This section seeks, among 11 crystals that contain molybdenum, a crystal whose formation energy equals -0.361 eV/atom to within 0.080 eV/atom, with each candidate calculated in turn using LAK as implemented in VASP 6.6.1.

Already known for each candidate is the mean atomic mass, which the following table lists.

| candidate | mean atomic mass (u) |
|---|---|
| Mo3P2 (P4/mbm) | 69.96 |
| W3MoN4 (P-6m2) | 87.94 |
| HfW2MoSi5 (Cm) | 86.95 |
| WMoSi2Ge2 (Cmmm) | 80.20 |
| VMo2N3 (R32) | 47.48 |
| Ba2WMoO6 (Fm-3m) | 65.04 |
| MoN (WC type) | 54.98 |
| Ta2WMo3 (P4/mmm) | 138.93 |
| Ti3MoN4 (P-6m2) | 36.95 |
| Ta3MoN4 (P-6m2) | 86.85 |
| WMoO6 (R-3m) | 46.97 |

The choice of candidates is guided by earlier results for crystals that contain molybdenum, in which the formation energy is mostly higher where the mean atomic mass is higher. The first candidate is WMoSi2Ge2, and its formation energy is calculated to be -0.068 eV/atom. Because the value exceeds the target, Mo3P2 is tried next, since its mean atomic mass of 69.96 u is lower. It returns -0.215 eV/atom. A linear estimate based on the last two results suggests a mean atomic mass of about 59.79 u. Of the remaining crystals, MoN (54.98 u) lies nearest to this, and its result is -0.331 eV/atom. This is accordingly the crystal that the search set out to find.